We seek the biaxial strain in the (001) plane at which NbSbO5 (Cc) has a density of 5.669 g/cm³, within 0.010 g/cm³. The answer comes from MACE-MPA-0 calculations in MACE 0.3.16. We can compute results at -2.4, -1.6, -0.8 and 0 %, and at no other setting.

The first run, at 0 %, gives 5.635 g/cm³. The value so far is too low. It is known that stretching a crystal usually lowers its density. The next run therefore used -1.6 % and gave 5.753 g/cm³. A linear estimate from the last two runs points to about -0.46 %. We run the closest setting, -0.8 %, and get 5.693 g/cm³. Two neighbouring settings, -0.8 % and 0 %, bracket the target of 5.669 g/cm³. Their results both fall outside the tolerance. No other settings lie between them. The best is -0.8 %, with 5.693 g/cm³. Interpolating in a straight line gives about -0.47 %.